Using PBEsol in VASP, we compute the mean nearest-neighbour distance of 11 crystals that contain nickel one by one until a candidate reaches 2.6518 Å within 0.0200 Å. The following table gives the known mean atomic mass of each candidate.

| candidate | structure | mean atomic mass (u) |
|---|---|---|
| ZrCoNi2Si4 | Pm | 47 |
| CdNiPb8 | C222 | 183 |
| Co6NiRh | Pm | 64 |
| Ti3Ni3O8 | R-3m | 32 |
| In6Ni3Ag | P3m1 | 97 |
| NiP2 | Pa-3 | 40 |
| CoNi2RuSi8 | P4mm | 42 |
| K4NiPt | R-3m | 68 |
| Fe6Ni2AsP3 | Pm | 52 |
| Ni3Cu3Sn2 | Pm | 76 |
| CoNiAs2 | Pmma | 67 |

In earlier results for crystals that contain nickel, crystals with a higher mean atomic mass mostly show a larger mean nearest-neighbour distance. The search relies on this trend. The first candidate is CoNiAs2, whose mean nearest-neighbour distance comes out at 2.3822 Å. This is too low, so we turn to a crystal with a higher mean atomic mass: In6Ni3Ag, with a mean atomic mass of 97 u, gives 2.6225 Å. The result lies below the target, which points to CdNiPb8 with its higher mean atomic mass of 183 u. It yields 2.8123 Å. The results to date and the search rule narrow the mean atomic mass of the wanted crystal to the range from 97 u to 183 u. No candidate that we have not yet tried falls within it, so the search stops after three runs. The closest value comes from In6Ni3Ag, at 2.6225 Å.